Among 14 crystals that contain selenium, one is to be found whose Debye temperature equals 274.74 K within a tolerance of 20.00 K. The candidates are calculated one after another, with PET-OMat-S in UPET 0.3.1.

Earlier calculations give the volume per atom of the candidates, which is tabulated below.

| candidate | structure | volume per atom (Å³) |
|---|---|---|
| FeSeS | P2/m | 15.20 |
| BaHg2SnSe4 | I222 | 30.88 |
| ZnCd3Te2Se2 | P3m1 | 31.38 |
| LiCdAgSiSe4 | I-4 | 25.46 |
| Cd3PbSe2S2 | Pm | 30.39 |
| Ag2HgSiTeSe3 | Cm | 28.08 |
| Pb5TeSe4 | R-3m | 31.08 |
| Sn3PbSe3S | P4/mmm | 27.72 |
| MgZnSe2 | Pca2_1 | 25.27 |
| MgZn2Se2S | Cmc2_1 | 23.49 |
| Cr2CdSe4 | spinel | 22.90 |
| Al4SeC2S | I-4 | 16.12 |
| MgZn2Se2S | P-3m1 | 19.01 |
| MgCu4SeS4 | R3m | 19.26 |

The selection is guided by earlier results for crystals that contain selenium, in which a larger volume per atom mostly accompanies a lower Debye temperature. The first candidate chosen is MgZnSe2. Its Debye temperature is calculated as 252.98 K. The value lies below the target. A candidate with a smaller volume per atom is therefore needed, and MgZn2Se2S (Cmc2_1), with 23.49 Å³, is calculated, giving 281.84 K. Since the target of 274.74 K is met within the tolerance, this crystal is taken as the answer.